We searched 12 crystals that contain selenium for a crystal whose band gap equals 1.31 eV to within 0.06 eV, calculating one candidate at a time with r2SCAN+D4 in VASP 6.6.1. Prior to these calculations, the structures were relaxed with PBE+D3(BJ).

For all candidates, the mean atomic mass had been determined previously. The values are listed below.

| candidate | mean atomic mass (u) |
|---|---|
| Li2Be2SeC (P4mm) | 20.48 |
| BiSbSe3 (R3m) | 113.53 |
| Ga4Se3S (P3m1) | 68.48 |
| InBiSe3 (R3m) | 112.14 |
| ZnSe (P6_222) | 72.18 |
| Bi3Te2Se (P3m1) | 160.19 |
| GaIn3Se4 (Pm) | 91.26 |
| Bi4Se5S (C2/m) | 126.28 |
| Bi2Sb4Te3Se6 (C2/m) | 117.44 |
| In4TeSe2S (P3m1) | 97.11 |
| Al2SeS (R3m) | 41.25 |
| Bi2TeSe (P3m1) | 156.13 |

The choice was guided by earlier results for crystals that contain selenium, in which a higher mean atomic mass mostly went with a smaller band gap.

1. Starting with Bi2Sb4Te3Se6, we obtained 0.41 eV.
2. Since the value fell short of the target, the next candidate had a lower mean atomic mass. This was Al2SeS (41.25 u), which gave 1.57 eV.
3. A straight line through the last two results placed the target at a mean atomic mass of about 58.33 u. Of the remaining candidates, Ga4Se3S came closest (68.48 u) and gave 1.38 eV.
4. Fitting a straight line to the last two points gave a mean atomic mass of roughly 78.51 u for the target. The candidate nearest to this, ZnSe (72.18 u), gave 1.30 eV.

This crystal met the requirement, and the search ended after four runs.